For TaSe2 (R-3m) I look for the biaxial strain in the (0001) plane that brings the density of states near the Fermi level to 0.547 states/eV per atom within 0.005 states/eV per atom. The runs are LDA calculations done in SIESTA 5.4.2. Before these calculations I relaxed the crystal structures with a different method, r2SCAN+D3(BJ). Calculations can be done at -1.6, -0.8, 0, +0.8 and +1.6 % and at no other settings.

The first run, at +1.6 %, gives 0.622 states/eV per atom. The first run used a setting at one end of the available range, and its result was too high. Only the settings on one side of it are left, so I run 0 % next. It gives 0.567 states/eV per atom. From the last two runs, a straight line points to about −0.58 %. At −0.8 %, the nearest available setting, the result is 0.546 states/eV per atom. This meets the target of 0.547 states/eV per atom within the tolerance, so no further run is needed.

For reference, here are all the runs described so far, in the order they were made.

```
strain (%)  DOS within 0.2 eV of the Fermi level (states/eV per atom)
1.6                                                             0.622
0                                                               0.567
−0.8                                                            0.546
```